The goal is to find the share of Pb replaced by Sn that brings the formation energy of La4Pb3 (I-43d) to -0.6657 eV/atom, with a tolerance of 0.0070 eV/atom. Each run is a PBEsol calculation in VASP 6.6.1. You can only run the calculation at the following settings: 0, 16.7, 66.7, 83.3 and 100 %.

The calculation at 83.3 % comes out at -0.7679 eV/atom. This value is below the target. With only one point, the direction is not yet clear, so we try 16.7 % next and get -0.6689 eV/atom. This is within the tolerance, so the search ends here.